Target: a minimum optical phonon frequency of 211.8 cm⁻¹ for TaS2 (single layer), within 1.0 cm⁻¹. Calculations with PBE in CP2K 2026.2 search over biaxial strain in its plane. Available settings for runs: -1, 0, +1 and +2 %, and none in between.

A first calculation at -1 % yields 223.9 cm⁻¹. The first run used the extreme setting and gave a value that is too high, so only settings on one side remain. The next is +1 %, which gives 212.5 cm⁻¹. That is close enough to 211.8 cm⁻¹, within tolerance, so no further run is made.